Here the task was to find, among 11 crystals of space group I-4m2, a crystal with a band gap of 0.907 eV (tolerance 0.070 eV). We worked through them one by one with WC calculations in GPAW. All the crystal structures had been relaxed beforehand with PBEsol, and those were the structures the calculations used. For every candidate the mean atomic mass was on hand from the start, listed in the table below.

```
candidate   mean atomic mass (u)
YTaO4                         56
BeCd2Te2Se                    95
PbSb2Te4                     137
GeBiSbSe4                    103
GeBiSbS4                      76
AlGa2As3                      65
MgZn2Se2S                     58
GeSn                          96
SnBiSbTe4                    137
Ga2InAs2P                     73
BaSrCu4O4                     54
```

Among crystals of space group I-4m2, earlier results showed a higher mean atomic mass mostly going with a smaller band gap, and that guided which candidate we picked. First up was MgZn2Se2S. Its band gap was 1.799 eV. Since the result was above the target, we moved to a higher mean atomic mass and took BeCd2Te2Se (95 u), which gave 0.924 eV. So this crystal was the one, and the search ended.